### WMoSeS3 (P3m1): the pressure needed for a wanted band gap

At which pressure does the band gap of WMoSeS3 (P3m1) reach 0.542 eV, within 0.010 eV? I answer this with LDA calculations in Quantum ESPRESSO 7.5. I can run calculations only at the following settings: 0, 1, 2 and 3 GPa.

I start at 0 GPa and obtain 0.692 eV. My first run used the setting at one end of the range, and its result came out too high. That leaves only settings on one side, so I ran 1 GPa next, which gives 0.610 eV. Drawing a straight line through the last two results puts the target near 1.8 GPa. At 2 GPa, the nearest setting, I obtain 0.544 eV. This meets the target within the tolerance, which ends the search after three runs.

I summarise all of these runs in the following table, in the order made.

| pressure (GPa) | band gap (eV) |
|---|---|
| 0 | 0.692 |
| 1 | 0.610 |
| 2 | 0.544 |